**Searching films that contain cobalt for a target maximum atomic spin moment**

The target is a maximum atomic spin moment of 2.2 μB with a tolerance of 0.1 μB, among 8 films that contain cobalt. Calculations use r2SCAN in VASP 6.6.1, one candidate at a time. Before these calculations, the structures were relaxed with LDA. Each candidate's density of states near the Fermi level is already available from earlier calculations, as shown here.

```
candidate        crystal structure                     film  DOS within 0.2 eV of the Fermi level (states/eV per atom)
FeCoNiPt(110)                 P4mm                    5.5 Å                                                        0.7
Fe2CoNi(110)                P4/mmm                    6.0 Å                                                        0.6
FeCoNi(100)                   C2/m                   17.8 Å                                                        0.8
CoRh(100)                     Pmmn                    7.8 Å                                                        0.9
MnCoSi(010)                   Pnma                    7.1 Å                                                        0.5
Fe2CoNi2Pt(100)                  –  12 Å, Pt at the surface                                                        0.7
CoPd(10-10)                  P-3m1                    9.1 Å                                                        0.7
Co4Cu(001)                    Immm                    6.1 Å                                                        0.8
```

The choice follows a trend from earlier results for films that contain cobalt: where the density of states near the Fermi level is higher, the maximum atomic spin moment is mostly smaller.

1. The first calculation, for MnCoSi(010), gives a maximum atomic spin moment of 3.5 μB.
2. The result lies above the target. A crystal with a higher density of states near the Fermi level comes next, FeCoNi(100) (0.8 states/eV per atom), and gives 2.7 μB.
3. This is too high, so the next candidate has a higher density of states near the Fermi level: CoRh(100), at 0.9 states/eV per atom. It gives 2.2 μB.

The result meets the target, so this crystal ends the search.